Here, PET-OMat-S calculations in UPET locate the strain along [0001] under uniaxial stress that gives CdSnAsP (R3m) a mean nearest-neighbour distance of 2.610 Å to within 0.001 Å. Only the settings -2.4, -1.6, -0.8 and 0 % are available for this search.

The first run, at 0 %, gives 2.615 Å. The current value is too high. It is known that stretching a crystal usually moves its atoms apart. This points the search to −1.6 %, and the run there gives 2.605 Å. A straight line through the last two runs reaches the target at about −0.80 %. The nearest available setting is −0.8 %, and it gives 2.610 Å. The search stops at −0.8 %, which gives 2.610 Å and so meets the target. It needed three runs.